**Search for the biaxial strain in the (100) plane that gives Ta3NbO10 (Pm) the wanted minimum direct gap**

The aim is to find the biaxial strain in the (100) plane at which Ta3NbO10 (Pm) has a minimum direct gap of 2.042 eV (within 0.020 eV), using PBEsol calculations carried out with VASP 6.6.1. Runs are restricted to 0, +1.5, +3 and +4.5 %.

At 0 %, the initial value is 2.388 eV. The first run was made at one end of the available range, and its result was too high. Only settings on one side of it therefore remain, and the next run uses +3 %, which gives 2.045 eV. This lies within the tolerance, so the search ends here.